Search over pressure for HfTi2MoN4 (P3m1), target mean nearest-neighbour distance 2.126 Å within 0.001 Å, using PBEsol in VASP 6.6.1. Only 0, 1.5, 3, 4.5 and 6 GPa are available as settings.

At 0 GPa the result is 2.129 Å. The result so far is too high, and pressure usually brings the atoms closer together. 1.5 GPa is therefore next and gives 2.125 Å. That meets the target of 2.126 Å within tolerance after two runs. Search complete.